Finding the pressure that gives ScPdSb (half-Heusler) a chosen minimum direct gap

We ask at which pressure the minimum direct gap of ScPdSb (half-Heusler) reaches 1.58 eV within 0.01 eV, and answer this with HSE06 calculations in VASP. The structures come from a prior relaxation with PBEsol. We compute this quantity only at 0, 1.5, 3 and 6 GPa.

The search begins at 6 GPa, which yields 1.63 eV. The search starts at one end of the range, where the value turns out too high. The remaining settings all lie on one side, and the run with 3 GPa returns 1.58 eV. This result lies within the tolerance, and the search ends.